Which of 14 crystals of four elements has an effective hole mass of 1.37 mₑ, within 0.10 mₑ? The effective hole mass is calculated with LDA in SIESTA 5.4.2 for one candidate at a time. All calculations start from structures relaxed beforehand with PBE. For each candidate, the minimum direct gap is known from earlier calculations and is given below.

```
candidate,structure,minimum direct gap (eV)
YScAl2N4,Pmm2,0.822
Al2GaInO6,Cm,1.884
K3TaNb2O9,P4mm,2.219
KScTi2O6,Amm2,3.043
ZrHfSi2O8,I-4m2,4.811
Zn2CdSnO4,C2/m,1.154
Al6Sb2As3P,P3m1,0.319
YMg4NbO8,I-4,3.018
AlGa3InN5,R3m,0.906
ZrTiSi2O8,I-4m2,2.483
MgCd3HgTe5,Imm2,0.422
Sc2AlGaN4,Cm,1.413
K3Nb2SbO9,P4/mmm,1.291
KScHf2O6,Amm2,3.523
```

Earlier results for crystals of four elements show that those with a larger minimum direct gap mostly have a larger effective hole mass. This guides the choice of candidates.

For Al2GaInO6, the first candidate, the calculation gives 4.75 mₑ. This result is too high, so the next candidate has a smaller minimum direct gap: Al6Sb2As3P, with 0.319 eV. It gives 0.25 mₑ. A straight line through the last two results places the target at a minimum direct gap of about 0.709 eV. Of the remaining candidates, YScAl2N4 comes closest with 0.822 eV, and it gives 0.41 mₑ. Too low a value calls for a larger minimum direct gap, so K3Nb2SbO9 (1.291 eV) follows. It gives 1.40 mₑ. With this result the search for a crystal matching 1.37 mₑ is complete.